The target is an effective electron mass of 0.16 mₑ, with a tolerance of 0.02 mₑ. We compute candidates from 15 crystals that contain germanium one after the other, using PBE in VASP.

The table below lists the minimum direct gap of each candidate from earlier calculations.

| candidate | structure | minimum direct gap (eV) |
|---|---|---|
| K2Ge2Se5 | P2_1/m | 1.82 |
| Ga2Ge2O7 | C2/c | 2.49 |
| Hf2GeO6 | C222 | 4.49 |
| Ge2SnTe2S | Cm | 0.60 |
| MgZnGe2O4 | Pm | 2.42 |
| Hg4GeSnSe8 | C2 | 0.32 |
| HfGeSn2O8 | P2/m | 1.24 |
| ZnGeO2 | Cmc2_1 | 2.02 |
| ZnGeP2 | Pna2_1 | 1.07 |
| SiGeO4 | P6_3 | 4.28 |
| Zr2HfGe3O9 | P-3m1 | 2.02 |
| Mg2TiGeO6 | Cc | 3.63 |
| Zn2GeO3 | P6_3mc | 1.03 |
| Cs2Ge2Br3Cl3 | P-4m2 | 0.91 |
| GeSnSe4 | I-4 | 1.40 |

For crystals that contain germanium, earlier results link a larger minimum direct gap with a larger effective electron mass in most cases. The next choice relies on this.

1. The search opens with GeSnSe4. Its effective electron mass is 0.28 mₑ.
2. Since the result is too high, we go to a smaller minimum direct gap: Cs2Ge2Br3Cl3, at 0.91 eV, gives 0.17 mₑ.

This crystal is the one the search looks for, and the search ends after two runs.